### Matching a wanted mean nearest-neighbour distance within crystals of space group Pmmn

This search runs through 10 crystals of space group Pmmn one by one. It stops at a mean nearest-neighbour distance of 2.8610 Å, within 0.0300 Å. All calculations use PBEsol in VASP.

Each candidate's mean atomic mass is listed below. No calculation is needed for it.

\begin{tabular}{lr}
\hline
candidate & mean atomic mass (u) \\
\hline
ZrHfS4 & 66.33 \\
Ag3Au & 130.15 \\
Hg2SeS & 128.05 \\
Cd2SeS & 83.96 \\
LiV2O5 & 23.60 \\
ZnCdO2 & 52.45 \\
Au3Bi & 199.97 \\
Ag2AuSn & 132.85 \\
Zn2SeS & 60.45 \\
TiTaC2 & 63.21 \\
\hline
\end{tabular}

Among crystals of space group Pmmn, a higher mean atomic mass mostly goes with a larger mean nearest-neighbour distance. Earlier results show this. The choice of candidate follows it.

The opening candidate, LiV2O5, yields 1.7752 Å.

This undershoots. The search turns to Au3Bi, whose mean atomic mass is higher at 199.97 u. The result is 2.8717 Å.

The result matches 2.8610 Å. This crystal is the answer.